Which of the aluminium-doped crystals has the wanted substitution energy

This search goes through 10 aluminium-doped crystals to find a substitution energy of −1.1 eV, within 0.2 eV. We calculate the substitution energy with MACE-MPA-0 in MACE 0.3.16 for one crystal at a time.

We know the change in volume per atom of each candidate from earlier calculations, and the table shows these values.

| candidate | crystal structure | defect | change in volume (%) |
|---|---|---|---|
| TaSi3Ge2C2 | Cm | Al-doped, cell of 24 atoms | 1.071 |
| Fe5SiB2 | I4/mcm | Al-doped, cell of 32 atoms | 1.183 |
| WSiGe | I4mm | Al-doped, cell of 27 atoms | −0.105 |
| ZnSb2O4 | P4_2/mbc | Al-doped, cell of 28 atoms | −1.243 |
| Si3Ge5 | P-43m | Al-doped, cell of 32 atoms | 0.804 |
| MoSiGe | I4mm | Al-doped, cell of 27 atoms | 0.561 |
| Ta6SiGe | Pm-3 | Al-doped, cell of 32 atoms | 0.772 |
| SiGeO4 | P2_12_12 | Al-doped, cell of 24 atoms | −0.526 |
| NaSnP | P6_3mc | Al-doped, cell of 24 atoms | −0.786 |
| Re2PbO6 | R-3m | Al-doped, cell of 27 atoms | −2.834 |

The choice follows a trend from earlier results for aluminium-doped crystals: those with a larger change in volume per atom mostly have a higher substitution energy.

The search starts with Al-doped SiGeO4, whose substitution energy comes out as −2.6 eV.

Too low, so we pick a crystal with a larger change in volume per atom, namely Al-doped MoSiGe at 0.561 %. It yields 0.0 eV.

A linear estimate gives a change in volume per atom of about 0.101 %. Al-doped WSiGe comes nearest among the remaining candidates, with −0.105 %, and its result is −0.6 eV.

The results collected so far and the rule behind the search point to a change in volume per atom between −0.526 % and −0.105 %. The untried candidates do not reach into this window, so the search closes without a find. Of the crystals computed, Al-doped WSiGe comes closest, with −0.6 eV.